Picking a crystal by its minimum direct gap from crystals that contain fluorine

The task: among 12 crystals that contain fluorine, find one with a minimum direct gap of 3.97 eV, within 0.20 eV. Each candidate takes a PBE calculation in Quantum ESPRESSO, run one after another. Earlier calculations give the formation energy of each candidate:

| candidate | structure | formation energy (eV/atom) |
|---|---|---|
| Rb2SnF6 | P-3m1 | -2.738 |
| RbKGeF6 | P3m1 | -2.777 |
| LaTaN2F2 | Cmc2_1 | -2.192 |
| BaGaAgF6 | P312 | -2.691 |
| CsTlPb2F6 | R3 | -2.347 |
| LiInF2 | P4/mmm | -1.941 |
| MgPb2F6 | I4/mmm | -2.726 |
| CsAuF2 | R-3m | -1.347 |
| CsKF2 | P4/mmm | -2.661 |
| Cs2ZrZn3F12 | R-3m | -2.844 |
| CsRbHfF6 | P3m1 | -3.468 |
| Sr2NF | R-3m | -1.863 |

In earlier results for crystals that contain fluorine, the minimum direct gap mostly falls as the formation energy rises, so a higher formation energy points to a smaller minimum direct gap. This guides our choice.

1. Candidate one is Sr2NF, and its minimum direct gap is 1.60 eV.
2. That is too low, so the next crystal should have a lower formation energy: CsTlPb2F6, with -2.347 eV/atom. It gives 3.93 eV.

So this is the crystal we wanted, found after two runs.